**Search over biaxial strain in the (001) plane for a target volume per atom of Ca4Sb2O (I4/mmm)**

At which biaxial strain in the (001) plane does the volume per atom of Ca4Sb2O (I4/mmm) reach 24.9 Å³, within 0.1 Å³? Calculations with PET-OMat-S in UPET 0.3.1 are used to find it. Only the settings -3, -2, -1 and 0 % are available for runs.

Run 1, at 0 %: 26.0 Å³.

Stretching a crystal usually gives it more volume. With the value too high, -2 % is the next setting, and it yields 25.3 Å³.

The last two results, joined by a straight line, reach the target at about -3.1 %. At -3 %, the nearest available setting, the result is 24.9 Å³.

That meets the target of 24.9 Å³. Search complete.